Using G0W0@PBE in VASP, the minimum direct gap is calculated candidate by candidate until one of the 9 crystals of three elements comes within 0.100 eV of 3.933 eV. All structures were first relaxed with r2SCAN+rVV10, and these relaxed structures were used here. For each candidate, the table gives the mean atomic mass, which is known beforehand.

```
candidate  structure  mean atomic mass (u)
W4Te7Se           Pm                 142.3
Ge2TeSe       P2_1/m                  88.0
Sn2OF2          C2/m                  58.3
W2TeS3          P3m1                  98.6
CdH2O2         P-3m1                  29.3
WMo3Se8         Pmm2                  92.0
GaBN2           P3m1                  27.1
Mo4Te7Se          Pm                 113.0
Ge2OF2          C2/m                  39.9
```

Within crystals of three elements, earlier results point to a smaller minimum direct gap for those with a higher mean atomic mass, in most cases. This serves as a guide in the search.

Starting with W2TeS3, the calculation gives 1.419 eV. Too low. The search turns to CdH2O2, whose mean atomic mass of 29.3 u is lower, and finds 3.886 eV. This is the crystal that was looked for, so the search ends here.